This section seeks the strain along [010] under uniaxial stress that brings the mean nearest-neighbour distance of NaSbO3 (Cmcm) to 2.073 Å, within 0.001 Å. The calculations are done with SevenNet-l3i5 in SevenNet 0.13.0. Within this work, runs are possible at -2, -1, 0, +1 and +2 % and at no other settings.

Starting at 0 %, the calculation gives 2.084 Å. It is known that stretching a crystal usually moves its atoms apart. With the present value too high, the next run therefore uses -1 %, which yields 2.078 Å. Drawing a straight line through the last two results puts the target at about -1.8 %, so the next run is at -2 %, the nearest setting available. It gives 2.073 Å. The tolerance is satisfied at this point, which concludes the search.